**Finding the biaxial strain in the (110) plane that gives ZrTiPb2O6 (P4mm) a chosen mean nearest-neighbour distance**

For ZrTiPb2O6 (P4mm), we look for the biaxial strain in the (110) plane at which the mean nearest-neighbour distance comes to 2.023 Å, within 0.001 Å. Each run is a calculation with PET-MAD-S 1.6+D3(BJ) in UPET. Calculations are available only at the following settings: -3.6, -2.4, -1.2 and 0 %.

The search begins at 0 %, where the result is 2.036 Å. The value so far is too high. Since stretching a crystal usually moves its atoms apart, the next setting should lie on the side this indicates, so we try -1.2 %. It gives 2.033 Å.

The last step went the right way but not far enough, so the next run is at -2.4 %, further on. It gives 2.029 Å. Taking the last two runs and joining them with a straight line, we expect the target at roughly -4.2 %. The closest available setting, -3.6 %, gives 2.023 Å. The search therefore ends after four runs, since the result is within the tolerance.